# Finding the pressure that gives Zn2Sn3O8 (C2/m) a chosen mean nearest-neighbour distance

The aim here is to find the pressure at which Zn2Sn3O8 (C2/m) has a mean nearest-neighbour distance of 2.042 Å, within 0.001 Å. The mean nearest-neighbour distance was calculated with PET-OMat-S in UPET. Runs could be performed only at 0, 1.5, 3 and 4.5 GPa.

At 1.5 GPa, the first calculation yields 2.049 Å. At this point the value is too high. It is known that pressure usually brings the atoms closer together. Following this, we chose 4.5 GPa, which gives 2.035 Å. A straight line through the last two runs reaches the target at about 3.0 GPa. The nearest available setting is 3 GPa, which gives 2.042 Å. That result lies within the tolerance, so the search stops after three runs.